Which of 14 single layers reaches a minimum direct gap of 2.621 eV? A deviation of up to 0.070 eV is accepted. The candidates are calculated one after the other, using r2SCAN+D4 in VASP 6.6.1.

Earlier calculations give the mean nearest-neighbour distance for every candidate. The table lists them.

```
candidate  mean nearest-neighbour distance (Å)
Sb2Te3                                   3.029
GaAs                                     2.327
GaTlSeS                                  2.521
Sb2Se3                                   2.828
GaP                                      2.238
GaSe                                     2.447
Sb2S3                                    2.702
AlSe                                     2.448
SiS2                                     2.302
InS                                      2.522
BiSbS3                                   2.732
Sb2TeSe2                                 2.872
As                                       2.476
Rb2O                                     2.753
```

Earlier results cover single layers. Within this group, the minimum direct gap is mostly smaller when the mean nearest-neighbour distance is larger. This trend guides the next choice. Run 1: Sb2Se3. Result: 1.042 eV. Too low. The next pick is SiS2, whose mean nearest-neighbour distance is smaller, at 2.302 Å. It gives 2.425 eV. The last result is too low. A crystal with a smaller mean nearest-neighbour distance is next. This is GaP, with a mean nearest-neighbour distance of 2.238 Å. It gives 2.666 eV. The condition is fulfilled by this crystal. No further candidates are examined.